This search looks for the biaxial strain in the (001) plane at which Ba2TiSnO6 (P4/mmm) has an in-plane stress of 1.244 GPa, within 0.300 GPa. Each run uses PBE in VASP. Runs are available only at -1, -0.5, +0.5 and +1 %.

Starting at -1 %, the calculation gives -3.021 GPa. The last result was too low. The next setting was chosen on the side indicated by a known effect. That effect is that more stretching needs more tensile stress. With +0.5 %, the value is 1.395 GPa. This is within the tolerance of the target, so the search stops.